The question is at which biaxial strain in the (0001) plane the mean nearest-neighbour distance of KNaCl2 (P-3m1) reaches 2.956 Å. A tolerance of 0.002 Å is allowed. Calculations with PBE in VASP answer it. The available settings are -0.75, 0, +0.75 and +1.5 %. No others can be used.

We start at +0.75 %. The result is 2.979 Å. The value so far is too high. We know that stretching a crystal usually moves its atoms apart. The next setting is therefore -0.75 %. It gives 2.956 Å. That lies within the tolerance. The search took two runs.